# Search of crystals of three elements for a crystal of given band gap

Question: which of 11 crystals of three elements reaches a band gap of 4.2 eV, within 0.2 eV? I compute candidates one by one using GLLB-SC in GPAW 26.7.0. Before these calculations, all structures were relaxed with HSE06. Below, I list the known mean atomic mass of every candidate.

| candidate | structure | mean atomic mass (u) |
|---|---|---|
| ZrTiO4 | I-4m2 | 33.85 |
| MgGeSb2 | I-42d | 85.11 |
| MgPbP2 | I-42d | 73.36 |
| GaAgSe2 | I-42d | 83.88 |
| SrSnO3 | Imma | 50.87 |
| InCuTe2 | I-42d | 108.39 |
| BaTiO3 | R3m | 46.64 |
| AlAgS2 | P3m1 | 49.74 |
| SrWO4 | I4_1/a | 55.91 |
| ZrTiO4 | Pmma | 33.85 |
| Si3Ge3N8 | C2 | 29.59 |

Guide for the choice: in earlier results for crystals of three elements, crystals with a higher mean atomic mass have mostly had a smaller band gap.

I start with MgGeSb2, which gives 0.9 eV.

Below the target, so the next candidate should have a lower mean atomic mass. BaTiO3, at 46.64 u, gives 4.6 eV.

A straight line through the last two results puts the target at a mean atomic mass of about 50.80 u. Of those left, SrSnO3 comes nearest (50.87 u), and it gives 4.0 eV.

The result is close enough to 4.2 eV. I take this crystal as the answer.